Which pressure brings the lattice parameter a of InCu2Ag (F-43m) to 6.237 Å, within 0.006 Å, can be answered with r2SCAN+SOC calculations in the unnamed plane-wave code, and that is what was done here. Only 0, 2, 4, 6 and 8 GPa are available as settings for the runs.

A first calculation at 0 GPa comes out at 6.274 Å.

The value so far is too high, and since pressure usually shortens the lattice parameters, the next setting to try is 2 GPa, which gives 6.239 Å. That is within the tolerance of the target, so the search stops here.